Finding a crystal with a given maximum atomic spin moment among crystals that contain erbium

Of 16 crystals that contain erbium, which reaches a maximum atomic spin moment of 2.48 μB (tolerance 0.02 μB)? Each candidate is calculated in turn with PBEsol in the unnamed plane-wave code.

Earlier calculations give the following volume per atom for the candidates.

```
candidate	volume per atom (Å³)
ErV (WC type)	18.760
ErNbC2 (R-3m)	12.415
ErNiSb (half-Heusler)	20.360
ErS2 (P4/nmm)	18.555
CsErSe4 (P4/nbm)	28.181
ErNbMo2 (P2/m)	17.562
ErGa3 (Cu3Au type)	18.047
ErYCu2 (Heusler)	19.858
ErMg2 (P6_3/mmc)	26.122
ErZrC2 (R-3m)	13.584
Er2Si2O7 (C2/m)	12.809
ErAu (Cmcm)	23.279
ErTa (WC type)	21.120
ErTaC2 (R-3m)	12.371
ErZrHf2 (Pmm2)	23.057
LiErSe2 (R-3m)	21.889
```

The choice of candidate relies on earlier results for crystals that contain erbium, in which a larger volume per atom mostly came with a smaller maximum atomic spin moment.

First run on ErZrC2: 2.84 μB. The result is too high. The next candidate is ErMg2, with a larger volume per atom of 26.122 Å³. It gives 2.42 μB. The last two results, joined by a straight line, place the target near a volume per atom of 24.331 Å³. Of the remaining candidates, ErAu (23.279 Å³) is closest. Result 2.49 μB. The target was 2.48 μB, and this crystal meets it. Search stopped after three runs.